This search finds the biaxial strain in the (001) plane for which In4SeS3 (P1) reaches a band gap of 1.615 eV, with a tolerance of 0.020 eV. Runs use r2SCAN+D4 in VASP 6.6.1. Before the calculations, each structure was relaxed with r2SCAN+D3(BJ). Runs are possible only at -1.5, -0.75, 0, +0.75 and +1.5 %.

Run 1 is at 0 %: 1.532 eV. The first value was too low. A run at -1.5 %, made to find the direction, gives 1.349 eV.

A straight line through the last two runs reaches the target near +0.68 %. The nearest available setting, +0.75 %, gives 1.606 eV. At +0.75 %, with 1.606 eV, the target of 1.615 eV is met. The search took three runs.

All runs are collected in the following table in the order of execution.

| strain (%) | band gap (eV) |
|---|---|
| 0 | 1.532 |
| -1.5 | 1.349 |
| 0.75 | 1.606 |